A search over biaxial strain in the (0001) plane for a target volume per atom in GaInSbP (P3m1)

At which biaxial strain in the (0001) plane does GaInSbP (P3m1) reach a volume per atom of 27.8 Å³, within 0.1 Å³? We determine this by PBE calculations with Quantum ESPRESSO. In this protocol, the allowed settings are fixed to -0.5, 0, +0.5 and +1 %. Intermediate settings cannot be run.

Run 1 is made at 0 %. Result: 28.1 Å³.

Known from physics: stretching a crystal usually gives it more volume. With the current value too high, the search moves to -0.5 % and obtains 27.9 Å³. With this, the target of 27.8 Å³ is met within the tolerance, and the search stops.